## The elastic constant C12 of crystals of four elements and the closest match to a target

The task is to find, among 17 crystals of four elements, one with an elastic constant C12 of 98 GPa within 5 GPa. Candidates are calculated one by one with SevenNet-l3i5 in SevenNet 0.13.0.

Each candidate's volume per atom, as found in earlier calculations, appears in the table below.

| candidate | volume per atom (Å³) |
|---|---|
| Li2NbAsO6 (R-3) | 10.01 |
| FeCoNi3Pd3 (P-4m2) | 12.84 |
| Co3NiSi3Ge (R3) | 11.39 |
| Mg3Ag2P2Se (P4/mmm) | 18.56 |
| Ga2CdGeN4 (I-4) | 12.64 |
| LiBeCuIr (F-43m) | 11.01 |
| Mg2ZnGeO4 (P4mm) | 12.27 |
| Al3AsPN (P3m1) | 17.94 |
| YCd4AsO4 (P4/mmm) | 17.30 |
| ZnCd5Se3S3 (P3m1) | 27.05 |
| GaIn4As4P (R3m) | 27.82 |
| La2ScGaO6 (Fm-3m) | 12.68 |
| ScTaFeRu (P4mm) | 15.50 |
| Ba2GaSbO6 (P4/mmm) | 13.86 |
| Zn2Cd2SeS3 (P3m1) | 23.98 |
| CoPdSi2Ge2 (R-3m) | 15.41 |
| ZrHfMn2Si2 (P-62m) | 15.25 |

Among crystals of four elements, a larger volume per atom has mostly gone with a lower elastic constant C12 in earlier results, and the search uses this as a guide.

The calculation for ZnCd5Se3S3 comes first and yields 41 GPa. Too low, so the search moves to a smaller volume per atom. The choice is Mg3Ag2P2Se, with 18.56 Å³, which gives 53 GPa. Since the value lies below the target, La2ScGaO6 is chosen next for its smaller volume per atom of 12.68 Å³. It yields 105 GPa. Drawing a straight line through the last two results gives a volume per atom of about 13.47 Å³. Ba2GaSbO6, with 13.86 Å³, lies nearest and yields 78 GPa. The last two results, joined by a straight line, call for a volume per atom near 12.99 Å³. Among those left, FeCoNi3Pd3 (12.84 Å³) is closest. It gives 93 GPa. The result lies within the tolerance, so this crystal is the one sought. The search took five runs.